### Matching a wanted maximum zone-centre phonon frequency without LO shift within crystals that contain niobium

Here 12 crystals that contain niobium are checked one at a time for a maximum zone-centre phonon frequency without LO shift of 314.1 cm⁻¹, to within 20.0 cm⁻¹, using PBEsol in VASP 6.6.1.

Earlier calculations give the volume per atom for each candidate:

```
candidate     structure  volume per atom (Å³)
NbAl            WC type                 16.91
NbV2Si6            C222                 13.16
K3NbO8            I-42m                 14.93
Ti2NbRu3         P4/mmm                 14.52
MgNb          CsCl type                 18.23
NbWMo2           P4/mmm                 15.89
TaNbAs2            Imm2                 17.12
Na2NbSbO6        P4/mmm                 12.16
TaNb2Mo3         P4/mmm                 16.30
NbRhGe     half-Heusler                 17.17
KBaHfNbO6         F-43m                 13.50
Zr2HfNbN4         P-6m2                 11.31
```

For crystals that contain niobium, the volume per atom and the maximum zone-centre phonon frequency without LO shift have mostly moved in opposite directions in earlier results. So we pick candidates with that in mind.

The first candidate is KBaHfNbO6. Its maximum zone-centre phonon frequency without LO shift comes out at 846.8 cm⁻¹. The result is too high. We move to MgNb, whose volume per atom is larger at 18.23 Å³, and get 302.8 cm⁻¹. Found it after two runs. The search ends.